## Looking through crystals that contain cadmium for a given maximum zone-centre phonon frequency without LO shift

Of 11 crystals that contain cadmium, I want the one whose maximum zone-centre phonon frequency without LO shift is 449.0 cm⁻¹, within 6.0 cm⁻¹. Calculations with Stillinger-Weber in LAMMPS are done for one candidate at a time.

Below, the candidates are listed with their bulk modulus, taken from earlier calculations.

| candidate | structure | bulk modulus (GPa) |
|---|---|---|
| Cd2TeS | P-4m2 | 48.93 |
| Zn3Cd3SeS5 | Cm | 70.21 |
| CdHgSeS | Pmm2 | 58.22 |
| Cd3HgTe3S | Pm | 46.68 |
| Zn5CdSe3S3 | P3m1 | 74.21 |
| Zn5CdTe3S3 | P3m1 | 88.42 |
| Zn2CdHgS4 | P-42m | 75.69 |
| Cd3TeSeS | P3m1 | 50.05 |
| ZnCdTeSe | Pmm2 | 55.50 |
| CdHg4Te5 | Imm2 | 42.37 |
| Zn4CdSeS4 | R3m | 80.89 |

Among crystals that contain cadmium, the bulk modulus and the maximum zone-centre phonon frequency without LO shift have mostly risen together in earlier results: where the bulk modulus is higher, the maximum zone-centre phonon frequency without LO shift is usually higher. The search uses this as a guide. First candidate: Cd3HgTe3S, with a maximum zone-centre phonon frequency without LO shift of 324.6 cm⁻¹. That is too low, so the next candidate should have a higher bulk modulus: Zn3Cd3SeS5, with 70.21 GPa. It gives 438.4 cm⁻¹. A linear estimate from the last two results gives a bulk modulus of about 72.40 GPa. The closest remaining candidate is Zn5CdSe3S3 (74.21 GPa). Its result is 438.9 cm⁻¹. Since the value is too low, a higher bulk modulus is needed. Zn2CdHgS4 has 75.69 GPa and gives 445.5 cm⁻¹. The search is complete after four runs, since this crystal is the one that was looked for.